The question was which of these 14 crystals of space group R3m reaches a minimum direct gap of 0.300 eV, give or take 0.060 eV. I worked through them one by one with optB88-vdW in CP2K.

Earlier calculations give the formation energy for each candidate, as follows:

```
candidate   formation energy (eV/atom)
ScZnAsSe                        -0.833
BiSbTe2Se                       -0.239
GeBi2Te4                        -0.204
WS2                             -1.041
ZnCdSe2                         -0.645
Al3Ga2As5                       -0.514
GeSnBi2Te5                      -0.212
GaB4N5                          -0.942
MoSeS                           -0.848
WSe2                            -0.539
GeBiSbTe4                       -0.160
Al2SbAs                         -0.422
MoTeS                           -0.580
GaInAsCl                        -0.472
```

Among crystals of space group R3m, a higher formation energy has mostly gone with a smaller minimum direct gap in earlier results. I let that steer which candidate to try.

For GeSnBi2Te5, my first calculation, I got 0.402 eV.

Too high. Next I took GeBiSbTe4, whose formation energy is higher (-0.160 eV/atom), and got 0.322 eV.

So this is the crystal I was looking for, and I stopped after two runs.